# Finding a chosen maximum zone-centre phonon frequency without LO shift in one of the crystals that contain gold

The task is to find a crystal with a maximum zone-centre phonon frequency without LO shift of 1458.4 cm⁻¹, within 20.0 cm⁻¹, among 11 crystals that contain gold. Calculations run one by one with PET-OMat-S in UPET. Known mean atomic mass of each candidate:

```
candidate     structure  mean atomic mass (u)
Ga4CuAu          Pmn2_1                    90
ScAuC2           P4/nmm                    66
Au2B3          P6_3/mmc                    85
Al4AuPt            Cccm                    83
HfAu3              R-3m                   192
AlInAu2O4          R-3m                    75
LiAu2            P6/mmm                   134
CrAu7             Fm-3m                   179
Ni2AuPtSi2         P3m1                    94
CuAuPt4Sn2         Amm2                   160
Au2Pb       cubic Laves                   200
```

Among crystals that contain gold, a higher mean atomic mass mostly goes with a lower maximum zone-centre phonon frequency without LO shift. This is known from earlier results. The search uses it to pick candidates.

Starting candidate: LiAu2, with 168.8 cm⁻¹.

The value is too low, so the search moves to a lower mean atomic mass. ScAuC2 has 66 u, and its result is 1457.6 cm⁻¹.

The target was 1458.4 cm⁻¹. This crystal meets it. No further candidates are needed.